Which of 14 crystals that contain scandium has a minimum direct gap of 0.46 eV? A deviation of up to 0.10 eV is accepted. The minimum direct gap is computed with LDA in CP2K, for one crystal after another. For each candidate, the mean nearest-neighbour distance is already known from earlier calculations. The table shows these values.

```
candidate                  mean nearest-neighbour distance (Å)
Sc3GaN4 (P-6m2)                                         2.0785
Sc2GaInN4 (Cmmm)                                        2.1723
ScGaN2 (Pmc2_1)                                         1.9671
ScAlN2 (P4/mmm)                                         2.1281
ScAlIn2O6 (P-6m2)                                       1.9852
ScAgI4 (P2/m)                                           2.8631
Sc2InN3 (I4/mmm)                                        2.1947
ScTi2AgO6 (I-42m)                                       2.0076
Sc2Se3 (R-3m)                                           2.6106
LaMgScO4 (I4mm)                                         1.9640
Sc2GaN3 (P-3m1)                                         2.1678
Sc2O3 (R-3)                                             2.0330
LaScO3 (cubic perovskite)                               2.1629
ScInO3 (C2/m)                                           2.0344
```

The choice of candidates is guided by earlier results for crystals that contain scandium. In these, the minimum direct gap is mostly smaller when the mean nearest-neighbour distance is larger.

The first calculation is for Sc3GaN4. The minimum direct gap is 1.44 eV.

This result is too high. The next candidate therefore has a larger mean nearest-neighbour distance. It is Sc2InN3, with a mean nearest-neighbour distance of 2.1947 Å. Its result is 0.39 eV.

This crystal meets the tolerance. The search among candidates is complete.